# Determination of the strain along [0001] under uniaxial stress at which TiSiC2 (R3m) attains a specified band gap

This entry determines, by calculations with LDA in GPAW, the strain along [0001] under uniaxial stress that brings the band gap of TiSiC2 (R3m) to 1.151 eV within 0.005 eV. The calculations start from structures relaxed beforehand with PBE. Results can be obtained at -2, -1, 0, +1 and +2 % and at no other setting.

The search begins at 0 %, which gives 1.196 eV. The result lies above the target. To learn which way to go, a second calculation is made at -2 %, giving 1.243 eV. From the last two runs, a linear estimate puts the target at about +1.9 %. At +2 %, the nearest setting to this, the result is 1.151 eV. This falls within the tolerance of the target, so the search ends.